Li2FeTe2 (P-4m2): reaching a target density by varying the biaxial strain in the (001) plane

Using GPAW with PBE, we search for the biaxial strain in the (001) plane at which the density of Li2FeTe2 (P-4m2) equals 4.225 g/cm³ to within 0.004 g/cm³. Keep in mind that runs are possible at -1, -0.5, 0, +0.5 and +1 % and at no other settings.

At -0.5 %, the first calculation yields 4.205 g/cm³.

We know that stretching a crystal usually lowers its density. With the current value too low, this points to -1 % as the next setting, and the run there gives 4.227 g/cm³. So -1 % is the answer, with a value of 4.227 g/cm³. We needed two runs to reach it.